We look among 11 crystals that contain indium for one whose band gap equals 2.56 eV to within 0.10 eV. Each candidate in turn receives an LDA calculation in GPAW 26.7.0. Before these calculations, we relax the crystal structures with r2SCAN.

Before any calculation, we have the mean atomic mass of every candidate, as follows.

```json
[
  {"candidate": "Na3InF6 (Fm-3m)", "mean atomic mass (u)": 30},
  {"candidate": "In4Cu4Se5S3 (Imm2)", "mean atomic mass (u)": 75},
  {"candidate": "In2BiSb3 (P-6m2)", "mean atomic mass (u)": 134},
  {"candidate": "GaIn2N3 (P3m1)", "mean atomic mass (u)": 57},
  {"candidate": "In5Hg (P-6m2)", "mean atomic mass (u)": 129},
  {"candidate": "In2CdTe4 (I-42m)", "mean atomic mass (u)": 122},
  {"candidate": "Li2InSbSe4 (I-4m2)", "mean atomic mass (u)": 71},
  {"candidate": "AlInCdTe4 (I-4)", "mean atomic mass (u)": 109},
  {"candidate": "GaInAg2S4 (I-42m)", "mean atomic mass (u)": 66},
  {"candidate": "Al2GaIn3N6 (Cm)", "mean atomic mass (u)": 46},
  {"candidate": "Rb2InAgCl6 (Fm-3m)", "mean atomic mass (u)": 61}
]
```

The choice of the next candidate follows a trend seen in earlier results for crystals that contain indium: a higher mean atomic mass mostly comes with a smaller band gap.

The first candidate is In2BiSb3, and its band gap comes out as 0.00 eV. Since the result falls short of the target, the next candidate has a lower mean atomic mass. We take GaInAg2S4 (66 u) and find 0.23 eV. Too low a value calls for a lower mean atomic mass. With 30 u, Na3InF6 fits, and its calculation yields 4.66 eV. From a linear estimate through the last two points, the target requires a mean atomic mass near 47 u. The nearest remaining candidate is Al2GaIn3N6, at 46 u, which gives 0.93 eV. This search does not reach its target of 2.56 eV. After four runs, the results and the guiding rule confine the mean atomic mass of the wanted crystal to values between 30 u and 46 u, a range that no untried candidate occupies. The value nearest to it is 0.93 eV, obtained for Al2GaIn3N6.